LDA calculations in the unnamed code locate the share of Br replaced by Cl that gives CsPbBr3 (cubic perovskite) a density of 4.83 g/cm³, within 0.03 g/cm³. The setup permits calculations at 0, 33.3, 66.7 and 100 % and at no other settings.

We start at 66.7 % and obtain 4.61 g/cm³. That lies below the target. One run cannot show which way to move, so the next run goes to 100 % and gives 4.39 g/cm³.

The linear estimate from the last two runs puts the target near 33 %. We run the closest setting, 33.3 %, and get 4.81 g/cm³. That result meets the tolerance, and the search ends after three runs.

The table below lists every run described above, in the order we made them.

```
share replaced (%)  density (g/cm³)
66.7                           4.61
100                            4.39
33.3                           4.81
```